### Finding the shear strain between [110] and [001] that gives ScN (rock salt) the wanted band gap

Calculations with VASP 6.6.1 at the r2SCAN level are employed to determine the shear strain between [110] and [001] at which the band gap of ScN (rock salt) equals 0.26 eV within 0.01 eV. In practice this question can only be addressed at 0, +1.12, +2.25 and +3.38 %, since these are the only settings at which runs are possible.

The opening run is made at 0 % and returns 0.34 eV. A value that is too high at the very end of the range leaves only the settings on one side to be tried, and the search accordingly moved to +1.12 %, where the result was 0.30 eV. Linear estimation from the two most recent results places the target near +2.2 %. The closest setting on offer is +2.25 %, where the result is 0.26 eV. The result is therefore close enough to the target, and the search concluded after three runs.